The aim is a crystal among 11 crystals of space group Pnnm whose maximum zone-centre phonon frequency without LO shift is 201.96 cm⁻¹, within 20.00 cm⁻¹. The maximum zone-centre phonon frequency without LO shift is obtained with SevenNet-l3i5 in SevenNet 0.13.0 for one candidate after another.

The table lists the mean nearest-neighbour distance of each candidate from earlier calculations.

```
candidate  mean nearest-neighbour distance (Å)
GeC                                     1.7771
AuPtGe2                                 2.6168
MnCrSb2                                 2.7259
La4Se3N2                                2.6226
NiPtSn2                                 2.6558
La4Te3N2                                2.6883
FeSe2                                   2.3681
SiC                                     1.7728
CuAuSn2                                 2.7292
RuAs2                                   2.4733
LiPtGe2                                 2.5510
```

Earlier results for crystals of space group Pnnm show that those with a larger mean nearest-neighbour distance mostly have a lower maximum zone-centre phonon frequency without LO shift. This trend guided the choice of candidates. First, FeSe2 is calculated: 312.86 cm⁻¹. Since the value is above the target, RuAs2 is chosen for its larger mean nearest-neighbour distance of 2.4733 Å. Its result is 293.06 cm⁻¹. The result exceeds the target. AuPtGe2, whose mean nearest-neighbour distance is larger at 2.6168 Å, follows and gives 212.35 cm⁻¹. The search ends with AuPtGe2: its value of 212.35 cm⁻¹ meets the target after three runs.